Which of these 10 films that contain gallium comes to a surface energy of 0.68 J/m², within 0.03 J/m²? Each is calculated in turn with SevenNet-0+D3(BJ) using SevenNet.

Previous calculations supply the following values of mean nearest-neighbour distance:

```
candidate,crystal structure,film,mean nearest-neighbour distance (Å)
AlGa2Sb3(11-20),P3m1,6.5 Å,2.638
GaAlN2(110),P4/mmm,8.3 Å,2.028
GaAlSb2(11-20),P3m1,6.5 Å,2.650
AlGa4As5(11-20),R3m,6.0 Å,2.428
Al2Ga2InP5(100),Imm2,7.8 Å,2.354
Al2GaSb3(010),Imm2,19.6 Å,2.651
ZnGaTlO4(11-20),R3m,6.8 Å,1.972
AlGa2N3(11-20),P3m1,7.9 Å,1.877
GaCuSe2(110),I-42d,4.0 Å,2.361
GaInAsP(11-20),P3m1,6.1 Å,2.434
```

Previous work on films that contain gallium shows that their mean nearest-neighbour distances and surface energies mostly move in opposite directions, which guides the selection. The first candidate is Al2Ga2InP5(100), with a surface energy of 0.97 J/m². This is too high, so a crystal with a larger mean nearest-neighbour distance is next: GaInAsP(11-20), with 2.434 Å. It gives 0.67 J/m². Its value matches the target of 0.68 J/m² within the tolerance, so this is the crystal the search looked for.